# CuI (zinc blende): the pressure that gives the wanted band gap

The aim is a band gap of 3.03 eV for CuI (zinc blende), within 0.02 eV. The pressure required is searched for with HSE06 in Quantum ESPRESSO. All calculations were performed on structures relaxed with PBE. No settings other than 0, 2, 4 and 8 GPa were considered in the runs.

At 2 GPa, the first run yields 2.78 eV. As the result is too low and its dependence on the setting is not yet known, 4 GPa is tried as a second point. It yields 2.86 eV. The target is estimated at about 8.2 GPa by a straight line through the last two points. A run at 8 GPa, the nearest available setting, gives 3.02 eV. With this, the tolerance is satisfied. In total, three runs were made.